At which biaxial strain in the (0001) plane does the density of ZrHfC2 (R-3m) come to 9.626 g/cm³, within 0.030 g/cm³? We answer this with calculations using PBEsol in the unnamed plane-wave code. The settings available for the runs were -2, -1, 0, +1 and +2 %, and no others.

The first run, at 0 %, gives 9.778 g/cm³.

The value so far is too high. Since stretching a crystal usually lowers its density, the next setting should lie on the side that corrects this, so we try +1 %, which gives 9.640 g/cm³.

With this result inside the tolerance, we can stop the search.